Suppose we need a crystal with a maximum zone-centre phonon frequency without LO shift of 108.4 cm⁻¹, within 20.0 cm⁻¹, and we have 9 crystals that contain bismuth to choose from. The maximum zone-centre phonon frequency without LO shift is calculated with MACE-MPA-0 in MACE 0.3.16, one candidate at a time. Before we start, it helps to look at what earlier calculations tell us. The following table gives the bulk modulus for each candidate.

```
candidate,bulk modulus (GPa)
AlIn2Bi3 (P3m1),33.51
LaBi2 (Cmmm),47.71
Ba4BiPO (I4mm),33.67
CsLaBi (I4/mmm),17.56
NiPbBi2O6 (R3),95.60
GaBiO3 (C2/m),99.93
Ni3AgBi (P-6m2),94.50
Au2SnBi (P-6m2),67.51
LiZrTiBiO6 (Cm),49.70
```

Earlier results for crystals that contain bismuth show that those with a higher bulk modulus mostly have a higher maximum zone-centre phonon frequency without LO shift as well, and we can use this to guide our choice.

A first calculation for LiZrTiBiO6 gives 823.6 cm⁻¹. Since the result is too high, the next candidate should have a lower bulk modulus. AlIn2Bi3, at 33.51 GPa, gives 230.4 cm⁻¹. The result is too high. Following our rule, we turn to CsLaBi, which has a lower bulk modulus of 17.56 GPa, and obtain 101.6 cm⁻¹. So this is the crystal we were looking for, with a result close enough to 108.4 cm⁻¹. The search took three runs.